### Selection from crystals that contain tin by minimum direct gap

Here the question is which of 15 crystals that contain tin reaches a minimum direct gap of 1.16 eV within 0.05 eV, answered by calculating one candidate at a time with rVV10 in the unnamed plane-wave code. For reference, the table below lists the formation energy of all candidates, taken from earlier calculations.

| candidate | formation energy (eV/atom) |
|---|---|
| CdSn5O6 (Pm) | -1.26 |
| GeSnS2 (Pmc2_1) | -0.52 |
| SnO (Pmn2_1) | -1.37 |
| SnPb2I6 (P-3m1) | -0.96 |
| GeSn3O4 (Cm) | -1.28 |
| Nb2Sn3S10 (C2/m) | -0.73 |
| ZnSnTe2 (P-6m2) | -0.15 |
| AlSnTe3 (P-31m) | -0.19 |
| Cd3Sn5O8 (Cm) | -1.22 |
| CdSn5S6 (Cmm2) | -0.46 |
| SnS2 (CdI2 type) | -0.50 |
| TaSn2BiO6 (Pmm2) | -1.83 |
| Sn3Se2S4 (P-3m1) | -0.42 |
| Ge7SnSe8 (Cm) | -0.29 |
| ZrSnSe2S2 (P3m1) | -0.95 |

For crystals that contain tin, earlier results indicate that the minimum direct gap is mostly smaller where the formation energy is higher. This relation was used to choose candidates. To begin, ZnSnTe2 is taken, giving a minimum direct gap of 0.58 eV. Since the value falls short, a candidate with a lower formation energy comes next. That is Nb2Sn3S10 (-0.73 eV/atom), which gives 0.51 eV. With Nb2Sn3S10, the result departs from the target instead of approaching it, so the formation energy cannot be the only factor. Since the value is below the target, the next choice is SnO, whose formation energy is lower at -1.37 eV/atom. The result is 2.07 eV. Joining the last two results by a straight line gives an estimated formation energy of about -1.00 eV/atom, and SnPb2I6, with -0.96 eV/atom, is the closest candidate left. Its result is 1.78 eV. As the value is above the target, ZrSnSe2S2 is chosen next for its higher formation energy of -0.95 eV/atom, and it gives 1.11 eV. Because this result lies within the tolerance, this crystal is the one sought, identified after five runs.